At which biaxial strain in the (001) plane does the mean nearest-neighbour distance of ZrHfSiGeO8 (I-4m2) reach 1.7919 Å, within 0.0010 Å? Calculations with PBE in Quantum ESPRESSO 7.5 answer this. The choice is limited to 0, +1.2, +2.4 and +3.6 %, since these are the only settings at which runs can be made.

The result of the first run, at +1.2 %, is 1.7833 Å. Here the value is too low, and stretching a crystal usually moves its atoms apart. This points to +2.4 % as the next setting, which yields 1.7914 Å. This is close enough to the target to fall within the tolerance, and the search finishes with two runs.